The question here is at which pressure the lattice parameter c of GaBN2 (Pmm2) reaches 5.074 Å, within 0.001 Å. Calculations with rev-vdW-DF2 in VASP are used to answer it. The available settings are limited to 0, 1.5, 3 and 4.5 GPa, and no runs are possible between or beyond them.

The first run, at 0 GPa, gives 5.077 Å.

So far the result is too high. It is known that pressure usually shortens the lattice parameters, and this points to 1.5 GPa as the next setting. That run gives 5.074 Å. This is within the tolerance, so the search ends here after two runs.